Using LDA in VASP, we calculate the minimum direct gap of BN (P-6m2) at several settings of the biaxial strain in the (0001) plane, looking for the one that gives 4.25 eV within 0.01 eV. Runs are available at -1.6, -0.8, 0, +0.8 and +1.6 % and at no other settings.

We start at 0 % and get 4.31 eV. That is too high. With one run we cannot yet tell which way to go, so we try -1.6 % next and get 4.44 eV. A straight line through the last two runs reaches the target at about +0.74 %. The nearest available setting is +0.8 %, which gives 4.25 eV. This lies within the tolerance, so we are done.

To close this part, the following table gathers all the runs in the order they were carried out.

| strain (%) | minimum direct gap (eV) |
|---|---|
| 0 | 4.31 |
| -1.6 | 4.44 |
| 0.8 | 4.25 |